The biaxial strain in the (10-10) plane is to be found at which GaAsO4 (P3_121) has a density of 4.16 g/cm³, within 0.01 g/cm³. Calculations are done with PET-MAD-S 1.6 in UPET. Calculations are possible at -0.8, 0, +0.8 and +1.6 % and at no other setting.

The search begins at 0 %, which gives 4.20 g/cm³. So far the result is too high. It is known that stretching a crystal usually lowers its density. The next setting was therefore +1.6 %, which gave 4.12 g/cm³.

A linear estimate from the last two runs puts the target near +0.80 %. The closest setting available is +0.8 %, which gives 4.16 g/cm³. The target is reached within the tolerance, and the search is stopped.

The table below lists the runs described above, in the sequence in which they were performed.

```
strain (%),density (g/cm³)
0,4.20
1.6,4.12
0.8,4.16
```